Setting the maximum zone-centre phonon frequency without LO shift of RbKSn2O3 (R-3m) by variation of biaxial strain in the (0001) plane

For RbKSn2O3 (R-3m), the biaxial strain in the (0001) plane is sought at which the maximum zone-centre phonon frequency without LO shift equals 707 cm⁻¹ to within 2 cm⁻¹. The maximum zone-centre phonon frequency without LO shift is calculated with LDA using VASP. Calculations could be carried out only at the following settings: -0.8, 0, +0.8 and +1.6 %.

The first run, at -0.8 %, gave 732 cm⁻¹. Because the first run was made at the extreme setting and its result was too high, the search can proceed in one direction only. The run at +0.8 % followed and gave 706 cm⁻¹. The result agrees with the target of 707 cm⁻¹ within the tolerance, so no further runs are needed. The search took two runs.